Among 10 crystals of four elements, we search for one whose band gap is 3.9 eV within 0.2 eV. The candidates are calculated one by one with MS2, using GPAW 26.7.0. Before these calculations, the structures were relaxed with a different method, PBE.

For every candidate we already know the mean atomic mass, as listed below.

| candidate | mean atomic mass (u) |
|---|---|
| Zn5HgTe4Se2 (P3m1) | 99.65 |
| SrHfAl2O6 (R32) | 41.61 |
| ZrTiPb2O6 (I4mm) | 64.95 |
| NaCuH2O2 (P-4m2) | 20.09 |
| RbKCa2F6 (Fm-3m) | 31.87 |
| GaInSbP (Pmm2) | 84.32 |
| Ta2SbPS2 (Cm) | 96.46 |
| ZnCd2SeS2 (P3m1) | 72.22 |
| Li4InAg3S4 (P-43m) | 49.54 |
| MgZnSi2O6 (R3) | 24.18 |

In crystals of four elements, as earlier results show, the band gap mostly decreases as the mean atomic mass becomes higher. This served as our guide in the search.

For RbKCa2F6, the first candidate, the calculated band gap is 6.7 eV. To bring the value down, we take ZrTiPb2O6, which has a higher mean atomic mass (64.95 u). This gives 2.4 eV. The next candidate is chosen with a straight line through the last two results, which meets the target at a mean atomic mass of about 53.41 u. This is closest to Li4InAg3S4 (49.54 u), which gives 1.1 eV. With Li4InAg3S4 the value went the wrong way, contrary to the rule of thumb. This shows that the mean atomic mass alone does not decide the result, and the search goes on. To bring the value up, we take SrHfAl2O6, which has a lower mean atomic mass (41.61 u). This gives 3.9 eV. The result for SrHfAl2O6 is 3.9 eV, close enough to 3.9 eV. That ends the search after four runs.